Calculations with TM in VASP were run on one candidate at a time to find which of 9 crystals of three elements had a maximum atomic spin moment of 2.737 μB, within 0.080 μB.

Earlier calculations had already given mean nearest-neighbour distance for every candidate. These values are listed below.

```
candidate	structure	mean nearest-neighbour distance (Å)
Fe2RuSn	F-43m	2.6286
NbCo2Ir	Heusler	2.5850
VPb2O4	I4/mmm	2.1196
BaReF6	R-3m	2.0744
Ca2VO4	I4/mmm	2.0157
MnAlNi2	Heusler	2.4768
NbCo2Pt	Heusler	2.5946
Fe2PtSn	F-43m	2.6702
VZnO3	Cmcm	1.8313
```

In earlier results for crystals of three elements, a larger maximum atomic spin moment was mostly found where the mean nearest-neighbour distance was larger. This trend guided the search.

Ca2VO4 was calculated first and gave 0.846 μB. To bring the value up toward the target, Fe2RuSn was taken next for its larger mean nearest-neighbour distance of 2.6286 Å. The result was 2.836 μB. A straight line through the last two results gave about 2.5981 Å for the mean nearest-neighbour distance at the target. The candidate left closest to this was NbCo2Pt, at 2.5946 Å, and it gave 1.394 μB. The search ended without a match. Based on the results so far and the rule that guided the search, the wanted crystal was expected to have a mean nearest-neighbour distance between 2.5946 Å and 2.6286 Å, but none of the untried candidates fell in that range. The closest result was that of Fe2RuSn, at 2.836 μB.